**Finding the biaxial strain in the (111) plane at which TaC (rock salt) reaches a target volume per atom**

Using rev-vdW-DF2 in CP2K, we look for the biaxial strain in the (111) plane that brings the volume per atom of TaC (rock salt) to 10.51 Å³, within 0.03 Å³. We're limited here, because the only settings available for a run are -3.6, -2.4, -1.2 and 0 %.

We start at 0 %, which gives 11.00 Å³. What we have so far is too high. Physics helps here: stretching a crystal usually gives it more volume. Following that, the next setting is -2.4 %, and it gives 10.66 Å³.

The linear estimate from the last two runs is about -3.5 %. We take -3.6 %, as close as we can get, which gives 10.49 Å³. That is within the tolerance of the target, so the search stops here.